## Determination of the pressure that gives Sc5In2N7 (I4/mmm) a specified volume per atom

The task is to determine the pressure at which the volume per atom of Sc5In2N7 (I4/mmm) reaches 11.46 Å³, within 0.03 Å³. This is addressed by calculations with PET-OMat-S in UPET 0.3.1. Calculations are available only at the following settings: 0, 3, 6 and 9 GPa.

A first calculation at 0 GPa yields 11.99 Å³. With the result too high, the next setting is chosen on the side indicated by physics: pressure lowers the volume per atom. The run at 3 GPa returns 11.80 Å³. Using a linear estimate from the last two runs, the target lies at about 8.4 GPa. The nearest available setting, 9 GPa, gives 11.46 Å³. The result agrees with the target of 11.46 Å³ within the tolerance, so no further runs are needed.

A summary of the runs, arranged in the order in which they were made, is given in the following table.

| pressure (GPa) | volume per atom (Å³) |
|---|---|
| 0 | 11.99 |
| 3 | 11.80 |
| 9 | 11.46 |